Among 9 crystals of space group R3m, the workflow seeks one with a minimum optical phonon frequency within 5.00 cm⁻¹ of 165.72 cm⁻¹, calculating the minimum optical phonon frequency with PET-OMat-S in UPET for one candidate at a time.

The following bulk moduli come from earlier calculations on the candidates.

```
candidate   bulk modulus (GPa)
CdNiS2                      66
HgZnTe2                     37
CaMgSi2Ge2                  55
VSiC2                      196
Ga5SbAs4                    55
AlIn2As2P5                  55
Al5Sb3As2                   55
ZrCrSiC                    146
Mn2NiAuAs2                  95
```

Among crystals of space group R3m, earlier results show that a higher bulk modulus mostly goes with a higher minimum optical phonon frequency. This guides the choice of candidates.

1. The search starts with ZrCrSiC, whose minimum optical phonon frequency comes out as 153.11 cm⁻¹.
2. This is too low, so the next candidate has a higher bulk modulus: VSiC2, with 196 GPa. It gives 164.78 cm⁻¹.

This is the crystal being looked for. The search ends after two runs.